**HfTiS2O2 (Cmmm): the pressure that gives the wanted volume per atom**

The pressure at which the volume per atom of HfTiS2O2 (Cmmm) reaches 14.76 Å³, within 0.06 Å³, is sought by calculations with PBEsol in Quantum ESPRESSO. No settings other than 0, 4, 8, 12 and 16 GPa were considered in the runs.

The search is started at 0 GPa, which gives 15.17 Å³. The result is too high, and pressure lowers the volume per atom. The next setting is therefore 4 GPa, for which 14.79 Å³ is obtained. The target is thus met within the tolerance after two runs.